Tuning the mean nearest-neighbour distance of CrWSi2Ge2 (Amm2) by biaxial strain in the (001) plane

The question here concerns CrWSi2Ge2 (Amm2): for what biaxial strain in the (001) plane is its mean nearest-neighbour distance equal to 2.5625 Å, within 0.0005 Å? I address it with r2SCAN+SOC, as implemented in the unnamed plane-wave code. The available data are limited to the settings 0, +1, +2 and +3 %.

The run at 0 %, with which I began, gives 2.5666 Å.

I began at one end of the range of settings, and the result there was too high. All remaining candidates lie on the opposite side, so the second run uses +1 %. It gives 2.5652 Å.

The straight line through the previous two results meets the target near +2.9 %. I chose +3 % as the closest setting and obtained 2.5561 Å.

Drawing a straight line through the two most recent points, I expect the target at about +1.6 %. The nearest setting I can use is +2 %, giving 2.5626 Å.

This lies within the tolerance of the target, so I end the search here, after four runs.